## Controlling the density of Al2Ga2AsP3 (Pm) through the biaxial strain in the (100) plane

The question is at which biaxial strain in the (100) plane the density of Al2Ga2AsP3 (Pm) reaches 3.46 g/cm³, within 0.01 g/cm³. Calculations with PBEsol in VASP provide the answer. Calculations are available only at 0, +1.2, +2.4 and +3.6 %, so the search is confined to these settings.

Starting at 0 %, the calculation gives 3.59 g/cm³.

It is known that stretching a crystal usually lowers its density. As the result so far was too high, the search continued with +1.2 %, yielding 3.53 g/cm³.

The straight line connecting the two latest results crosses the target at about +2.6 %, and the nearest available choice, +2.4 %, gives 3.46 g/cm³.

That result falls within the tolerance, which brought the search to an end.